Among 10 crystals with the cubic perovskite structure, the aim was to find one with a formation energy of -2.5440 eV/atom, within 0.1000 eV/atom. Each candidate was calculated separately with PBE in VASP.

Earlier calculations had given the mean nearest-neighbour distance for each candidate, as shown in the following table.

```
candidate  mean nearest-neighbour distance (Å)
SrRuS3                                  2.5721
TlPbI3                                  3.4357
InFeO3                                  2.0558
TiBiO3                                  2.1476
LuYO3                                   2.2630
CsCuCl3                                 2.7001
BaTiO3                                  2.1773
RbSnBr3                                 3.1756
LaFeTe3                                 2.8212
CaTiO3                                  2.1038
```

Among crystals with the cubic perovskite structure, a larger mean nearest-neighbour distance had mostly come with a higher formation energy in earlier results, so this trend was followed when picking candidates. First, LaFeTe3 was calculated, giving a formation energy of -0.4386 eV/atom. This was too high, so a crystal with a smaller mean nearest-neighbour distance was chosen next: CaTiO3, whose mean nearest-neighbour distance was 2.1038 Å. It gave -3.1033 eV/atom. A straight line through the last two results put the target at a mean nearest-neighbour distance of about 2.2544 Å. Of the remaining candidates, LuYO3 came closest, with 2.2630 Å, and it gave -2.9142 eV/atom. The last two results, joined by a straight line, pointed to a mean nearest-neighbour distance of about 2.5747 Å. The next candidate was therefore SrRuS3, with 2.5721 Å, and it gave -0.6469 eV/atom. After four runs, the search ended without a match. Based on the results so far and the rule that guided the search, the wanted crystal should have had a mean nearest-neighbour distance between 2.2630 Å and 2.5721 Å, but none of the untried candidates fell in that range. The closest result was that of LuYO3, at -2.9142 eV/atom.